The target is a mean nearest-neighbour distance of 1.8233 Å for AlGaO3 (C2/m), within 0.0005 Å. The setting to vary is the biaxial strain in the (001) plane. Each run uses SevenNet-l3i5 in SevenNet. Runs are possible only at -0.75, 0, +0.75 and +1.5 %.

We begin at 0 % and get 1.8198 Å. The value so far is too low. We know that stretching a crystal usually moves its atoms apart. So the next setting is +1.5 %. It gives 1.8263 Å. A straight line through the last two runs reaches the target at about +0.81 %. The nearest available setting is +0.75 %. It gives 1.8230 Å. The value lies within the tolerance, so we stop.